Crystals of space group Cm: screening by density

Which of 13 crystals of space group Cm has a density of 5.695 g/cm³, within 0.100 g/cm³? To answer this, the density is computed for each candidate in turn, with revPBE+D3(BJ) in CP2K 2026.2.

The table below lists each candidate together with its mean atomic mass, which is already known.

\begin{tabular}{lr}
\hline
candidate & mean atomic mass (u) \\
\hline
Ge2SnPbAs2P2 & 85.37 \\
AlIn2AsP2 & 65.58 \\
GeSnSe2S2 & 68.90 \\
Al6As2PN3 & 32.06 \\
AlGaIn4As2P4 & 69.14 \\
GaIn2Sb2P & 95.64 \\
GaIn2BiSb2 & 125.31 \\
GeSnAsP & 74.31 \\
In6Te2C3S & 84.35 \\
AlB2AsN2 & 25.26 \\
AlGa3In2P6 & 54.30 \\
Ga2AsP & 61.34 \\
AlInS3 & 47.60 \\
\hline
\end{tabular}

Earlier results for crystals of space group Cm show that a higher mean atomic mass mostly goes with a higher density. This tendency guided the choice of candidates.

The first candidate is AlGaIn4As2P4, with a calculated density of 4.723 g/cm³. To raise the result, a candidate with a higher mean atomic mass is selected: GaIn2Sb2P (95.64 u), giving 5.441 g/cm³. Since the result is too low, GaIn2BiSb2 is chosen next for its higher mean atomic mass of 125.31 u. Its calculated value is 6.207 g/cm³. The search ended without a result. On the evidence of the computed values and the rule that guided the selection, the sought crystal would have a mean atomic mass between 95.64 u and 125.31 u, but none of the remaining untried candidates falls within that range. The closest value obtained was that of GaIn2Sb2P, at 5.441 g/cm³.